Selecting a crystal by maximum zone-centre phonon frequency without LO shift from crystals of four elements

Which of 15 crystals of four elements has a maximum zone-centre phonon frequency without LO shift of 351.64 cm⁻¹, within 20.00 cm⁻¹? We calculate the maximum zone-centre phonon frequency without LO shift for one candidate at a time with PET-OMat-S in UPET.

The table below collects the mean nearest-neighbour distance of the candidates from earlier calculations.

```
candidate    structure  mean nearest-neighbour distance (Å)
Sr2FeOsO6        Fm-3m                                 2.14
AlGa2In2P5         R3m                                 2.42
HfCdSeO2        P4/mmm                                 2.34
TiMoSi3Ge           C2                                 2.53
Sr2VIrO6          I4/m                                 2.07
Si3Ge4Sn2C          Cm                                 2.29
Ti2Pt2Si3Ge         Pm                                 2.51
Ta3V2CrC6         C2/m                                 2.14
TiTaCoRu          P4mm                                 2.64
Ti2Al2Cu3Ag         Pm                                 2.55
Ga3InAs2N2        P3m1                                 2.19
TaNbMo2P4         Imm2                                 2.49
K2Cd2I3Cl3       P-4m2                                 2.94
Al2Ni2PtRu        P4mm                                 2.53
GaCoCuAs        Pmn2_1                                 2.36
```

Among crystals of four elements, a larger mean nearest-neighbour distance mostly goes with a lower maximum zone-centre phonon frequency without LO shift, according to earlier results. The search uses this to choose among the candidates.

The first candidate is HfCdSeO2, with a maximum zone-centre phonon frequency without LO shift of 531.58 cm⁻¹.

Since the value is too high, the next choice is TiTaCoRu, with a larger mean nearest-neighbour distance of 2.64 Å. The calculation returns 281.73 cm⁻¹.

A straight line through the last two results puts the target at a mean nearest-neighbour distance of about 2.56 Å. Of the remaining candidates, Ti2Al2Cu3Ag comes nearest (2.55 Å) and gives 360.98 cm⁻¹.

The search therefore ends with this crystal as the one sought.